The density of ZnGeP2 (I-42d) as a function of biaxial strain in the (110) plane: locating a target value

Using PBEsol in VASP, we search for the biaxial strain in the (110) plane at which the density of ZnGeP2 (I-42d) equals 4.30 g/cm³, give or take 0.01 g/cm³. Calculations are available only at -1.5, -1, -0.5 and 0 %, so the answer has to be one of these settings.

At 0 %, the starting point, the result is 4.21 g/cm³. With the value too low, the relevant fact is that stretching a crystal usually lowers its density. Accordingly the next run uses −1 %, giving 4.27 g/cm³.

From a straight line through the two latest points, the target should lie at roughly −1.50 %. A run at −1.5 %, the nearest setting to this, yields 4.30 g/cm³. We have thus reached 4.30 g/cm³ within the tolerance, and the search finishes here.